The pressure at which the band gap of GaInO3 (C2/m) reaches 1.58 eV, within 0.01 eV, was determined from PBEsol calculations performed with VASP. Runs can be performed only at the settings 0, 2, 4, 6 and 8 GPa, and no intermediate values are accessible.

The first calculation, performed at 0 GPa, yielded 1.39 eV. The first run was performed at an end of the range of settings and fell short of the target. The remaining candidates therefore lay on one side only, and the calculation was repeated with 4 GPa, giving 1.49 eV. The target is reached at about 7.6 GPa according to a straight line through the last two results. At 8 GPa, the closest available setting, 1.58 eV was found. The target of 1.58 eV is thus met within the tolerance, and the search was concluded after three runs.